Calculations with PBEsol in GPAW are used to find out at which biaxial strain in the (11-20) plane the minimum direct gap of MgPbSeS (R3m) equals 0.926 eV, to within 0.008 eV. Before these calculations, the structures had been relaxed with a different method, PBE. Calculations are possible at -2.4, -1.6, -0.8 and 0 %. Settings in between these values are not covered.

Starting at 0 %, the calculation returns 1.017 eV. The first run used the setting at one end of the available range, and its result was too high. Only settings on one side of it remain, so the next run uses -1.6 %, which gives 0.947 eV. A straight line through the last two runs reaches the target at about -2.08 %. The nearest available setting is -2.4 %, which gives 0.907 eV. The search ends without a setting inside the tolerance. Between -2.4 % and -1.6 %, two adjacent settings, the result passes through 0.926 eV, yet neither run is close enough. The nearer one is -2.4 %, giving 0.907 eV, and a linear estimate puts the target at roughly -2.02 %.